I wanted to find out which of 10 crystals that contain oxygen had a band gap of 3.36 eV, within 0.10 eV. The candidates were calculated one at a time with r2SCAN+D3(BJ) in VASP 6.6.1. For the geometry, structures that had previously been relaxed with PBE+D3(BJ) were used. The known mean atomic mass of the candidates is listed in the next table.

<table>
<tr><th>candidate</th><th>mean atomic mass (u)</th></tr>
<tr><td>SnO2 (CdI2 type)</td><td>50</td></tr>
<tr><td>Li2Ag4O3 (P-3m1)</td><td>55</td></tr>
<tr><td>CdSn5O6 (Pmm2)</td><td>67</td></tr>
<tr><td>CuSnO2 (P4mm)</td><td>54</td></tr>
<tr><td>Sb2CO5 (Imm2)</td><td>42</td></tr>
<tr><td>AlHO2 (Pnnm)</td><td>15</td></tr>
<tr><td>As5P3O12 (P1)</td><td>33</td></tr>
<tr><td>ZnSn3O4 (P4mm)</td><td>61</td></tr>
<tr><td>InAgSeO (Pmm2)</td><td>79</td></tr>
<tr><td>ZnSnO2 (Pm)</td><td>54</td></tr>
</table>

For crystals that contain oxygen, earlier results had shown that a higher mean atomic mass mostly went with a smaller band gap. The next candidate was chosen with this in mind. The first calculation was for InAgSeO, and the result was 0.00 eV. This was too low, so a crystal with a lower mean atomic mass was chosen next: CuSnO2, whose mean atomic mass was 54 u. It gave 0.00 eV. Since the result was below the target, I moved to a lower mean atomic mass and took As5P3O12 (33 u). This gave 3.34 eV. This was the crystal that was being looked for, so the search ended.